For 8 sheets that contain germanium, the electron affinity is not yet known. The crystal that reaches 3.3 eV, within 0.1 eV, is located by calculating the candidates successively with HSE06@PBE in GPAW. All structures used here were first relaxed with r2SCAN+rVV10. Listed below is the band gap of each candidate, as found in earlier calculations.

```
candidate           form  band gap (eV)
GeBiSbTe4       2 layers           0.85
GeSnBi4Te8      2 layers           0.95
Ge2Sb2Se5       2 layers           0.55
GeSnSb4Te8  single layer           0.84
GeSnS3          2 layers           2.38
GeSnSeS     single layer           1.39
GeO         single layer           3.33
Ge2Sb2S5        2 layers           0.81
```

The choice follows a trend seen in earlier results for sheets that contain germanium, in which a larger band gap mostly goes with a smaller electron affinity.

The first calculation concerns GeBiSbTe4, and the result is 4.0 eV.

A larger band gap is called for, as the last value was too high. For GeSnS3, with a band gap of 2.38 eV, the calculation gives 3.5 eV.

As the result exceeds the target, the next candidate should have a larger band gap. GeO, with 3.33 eV, gives 3.0 eV.

The search ends without a match. From the results so far and the rule that guided the search, the wanted crystal should have a band gap between 2.38 eV and 3.33 eV. None of the untried candidates falls in that range. The closest result was that of GeSnS3, at 3.5 eV.